### Finding the pressure that gives RbHf2GaO6 (P4/mmm) the wanted density

I looked for the pressure that brings the density of RbHf2GaO6 (P4/mmm) to 7.345 g/cm³, within 0.020 g/cm³, using PET-MAD-S 1.6 in UPET. Runs are limited to 0, 2.5, 5, 7.5 and 10 GPa, and no other settings are available.

At 0 GPa, the first calculation comes out at 6.949 g/cm³. The value so far is too low. Since pressure raises the density, the next setting to try is 5 GPa, which gave 7.159 g/cm³. A straight line through the last two runs hits the target at about 9.4 GPa. The nearest setting available is 10 GPa, which gives 7.351 g/cm³. That sits within the tolerance of the target, so no further runs are needed. Total: three runs.